Which of these 12 crystals of space group Pmmm has a Young's modulus of 94.67 GPa, within 9.00 GPa? We find out by calculating one candidate after another with MACE-MPA-0 in MACE 0.3.16.

Here is the volume per atom of each candidate, known from earlier calculations:

| candidate | volume per atom (Å³) |
|---|---|
| MnFePd2 | 14.5 |
| MnFePdPt | 14.4 |
| Fe3Ni5Pt3Ir | 12.9 |
| Na3InO2 | 17.8 |
| Ti3MoN4 | 9.6 |
| MnFeNi5Pt | 12.0 |
| ScTaB4 | 9.5 |
| CoNiPt2 | 13.5 |
| Zr3NbO8 | 11.2 |
| Al7Rh | 15.5 |
| TaNbO4 | 12.1 |
| BaSrZrRuO6 | 14.1 |

Earlier results on crystals of space group Pmmm link the two properties. Where the volume per atom is larger, the Young's modulus is mostly lower, and this guides which candidate to try.

The first run, for TaNbO4, gives 201.90 GPa. The result is above the target, so we move to a larger volume per atom. MnFePdPt has 14.4 Å³ and gives 189.74 GPa. Too high. So next a crystal with a larger volume per atom: Na3InO2, whose volume per atom is 17.8 Å³. It gives 59.08 GPa. Since that is too low, we pick a crystal with a smaller volume per atom, namely Al7Rh at 15.5 Å³. It gives 91.24 GPa. That matches the target of 94.67 GPa, so this crystal is the one, found after four runs.